The question here is which of 13 crystals that contain gallium has a volume per atom of 15.09 Å³, within 0.40 Å³. The volume per atom was calculated with PBEsol in VASP 6.6.1, for one candidate at a time.

The mean atomic mass of every candidate is known in advance and is listed below.

| candidate | structure | mean atomic mass (u) |
|---|---|---|
| Ga4Pt | I4/mmm | 94.79 |
| Al2GaInS6 | Pm | 43.09 |
| TaGaNi3Cu3 | Pmmm | 77.17 |
| Ga2CO | P-6m2 | 41.86 |
| AlGa4As4N | R3m | 61.96 |
| Ga2In2AsP3 | Fmm2 | 67.12 |
| Y2GaInN4 | P4/mmm | 52.30 |
| Ga3InAsN3 | P3m1 | 55.12 |
| Ga2BSb2As | Imm2 | 78.12 |
| Sc2GaCu3O6 | C2/m | 37.19 |
| Sr2GaSbO6 | I4/m | 46.27 |
| GdAl2GaO6 | Cm | 37.69 |
| AlGa4InN6 | P3 | 42.06 |

For crystals that contain gallium, earlier results indicate that the volume per atom is mostly larger where the mean atomic mass is higher. The choice of candidates follows this trend.

A first calculation for Sr2GaSbO6 gives 12.23 Å³.

The result falls short of the target, which points to a crystal with a higher mean atomic mass. For Ga3InAsN3, with 55.12 u, the value is 14.86 Å³.

The search is complete: this is the crystal being looked for.